## A wanted mean nearest-neighbour distance among crystals that contain phosphorus

The question is which of 15 crystals that contain phosphorus comes within 0.02 Å of a mean nearest-neighbour distance of 2.45 Å. Calculations with PET-MAD-S 1.6 in UPET check one candidate at a time.

Already known for each candidate is the mean atomic mass, listed here:

```
candidate,mean atomic mass (u)
SrPSe3 (P2_1/c),71.1
Al5P4N (Imm2),27.3
In3Sb2P (I-4m2),103.2
Al2SbAsP2 (P3m1),52.1
Al3InP4 (Pm),40.0
In2AsP (R3m),83.9
Al2In3As2P3 (R3m),64.1
TaNbP2 (Pc),84.0
InP (NiAs type),72.9
K5PS4Cl2 (Amm2),35.5
LaTaP2Cl2 (R-3m),75.5
Ga8Sb2As3P3 (Pm),69.9
Ga6PN5 (Cm),43.3
Al2InAsP4 (P3m1),46.0
ZrCuSiP (P4/nmm),53.5
```

The choice follows a trend seen in earlier results for crystals that contain phosphorus. Those with a higher mean atomic mass mostly have a larger mean nearest-neighbour distance.

The search begins with InP, whose mean nearest-neighbour distance is 2.77 Å.

That is too high, so the next candidate has a lower mean atomic mass: Al3InP4, at 40.0 u. It gives 2.39 Å.

The linear estimate from the last two results is a mean atomic mass of about 45.2 u. The nearest remaining candidate is Al2InAsP4, at 46.0 u, which gives 2.38 Å.

For Al2InAsP4, the value moves the wrong way. The mean atomic mass alone does not settle the outcome. Since the value is too low, we choose ZrCuSiP, whose mean atomic mass is higher at 53.5 u. Its result is 2.51 Å.

By a straight line through the last two results, the target lies near a mean atomic mass of 50.0 u. Closest among those left is Al2SbAsP2 with 52.1 u, and it gives 2.44 Å.

The value falls within the tolerance, which makes this the crystal the search looks for.